Search of films that contain oxygen for a given ionisation energy

Which of 11 films that contain oxygen has an ionisation energy of 3.90 eV, within 0.10 eV? Candidates are calculated one by one with PBE in VASP 6.6.1. Earlier calculations supply mean nearest-neighbour distance for all candidates, listed below.

| candidate | crystal structure | film | mean nearest-neighbour distance (Å) |
|---|---|---|---|
| ZrHfO4(010) | Pc | 10.1 Å | 2.0653 |
| TiO2(010) | Pbcn | 5.6 Å | 1.8405 |
| NaGdO2(001) | I4_1/amd | 8.0 Å | 2.2942 |
| Mg3ZnO4(11-20) | P3m1 | 8.2 Å | 1.9426 |
| HfGeO4(10-10) | P6_3mc | 5.2 Å | 1.7844 |
| Li2O(110) | antifluorite | 8.2 Å | 1.9558 |
| Sr2TiSnO6(100) | I4/m | 5.7 Å | 2.0259 |
| Mg3Zn2Cd3O8(100) | – | 8 Å, Cd at the surface | 2.1220 |
| Y2HfO5(001) | Cmcm | 16.3 Å | 2.1056 |
| Sr2SO(11-20) | R-3m | 4.0 Å | 2.4516 |
| Li2CuO2(010) | Immm | 3.7 Å | 1.8810 |

Earlier results on films that contain oxygen show a trend: where mean nearest-neighbour distance is larger, ionisation energy is mostly lower. Candidates are chosen with this in mind.

Run 1, Sr2TiSnO6(100): 5.37 eV.

This is too high, so a crystal with a larger mean nearest-neighbour distance comes next: Mg3Zn2Cd3O8(100), whose mean nearest-neighbour distance is 2.1220 Å. It gives 4.56 eV.

The result is above target, so NaGdO2(001), with a larger mean nearest-neighbour distance of 2.2942 Å, is next. It gives 3.97 eV.

That matches the target of 3.90 eV, so this crystal is the answer. Search closed after three runs.